For Ti2O (CdI2 type), we look for the biaxial strain in the (0001) plane at which the density equals 5.332 g/cm³ within 0.020 g/cm³. Each run uses PBE in VASP 6.6.1. Our calculations admit no settings other than -4.5, -3, -1.5 and 0 %.

The first run, at 0 %, gives 5.019 g/cm³. The value so far is too low. Since stretching a crystal usually lowers its density, the next run moves to −3 %, which gives 5.224 g/cm³.

A linear estimate from the last two runs places the target near −4.6 %. We run at −4.5 %, the closest available setting, and obtain 5.335 g/cm³. The result is close enough to the target of 5.332 g/cm³, so no further run is needed.

The runs discussed so far are summarised in the following table, in chronological order.

| strain (%) | density (g/cm³) |
|---|---|
| 0 | 5.019 |
| −3 | 5.224 |
| −4.5 | 5.335 |